Screening of crystals that contain oxygen for a chosen effective electron mass

Using VASP with PBE, the effective electron mass was computed candidate by candidate to find which of 11 crystals that contain oxygen comes to 0.17 mₑ within 0.02 mₑ.

The band gap of each candidate, known from earlier calculations, is listed in the following table.

```
candidate    structure  band gap (eV)
CdSi2SnO7           C2           2.61
TaNbH2O6           R-3           2.09
In2O3             Pbca           0.86
Ba3SrZr4O12      Im-3m           3.17
AlInCu2O4         Imm2           0.88
Ca4Al6O13        I-43m           3.94
CaZrAl2O6        I-42m           2.75
K2MgPbO4         F-43m           1.19
LiInO2           P-6m2           0.45
Al3InO6             Pm           1.60
La2YAlO6            Pm           3.22
```

Among crystals that contain oxygen, a larger band gap has mostly gone with a larger effective electron mass in earlier results, and the choice of candidates follows this trend. Calculation starts with Al3InO6, which gives 0.33 mₑ. The value lies above the target. The search therefore moves to AlInCu2O4, whose band gap of 0.88 eV is smaller, and obtains 0.52 mₑ. With AlInCu2O4, the result departs from the target instead of approaching it, so the band gap cannot be the only factor. As the value is above the target, LiInO2 is chosen next for its smaller band gap of 0.45 eV, and it gives 0.16 mₑ. Hence this crystal is the one being looked for, and no further candidates need to be examined.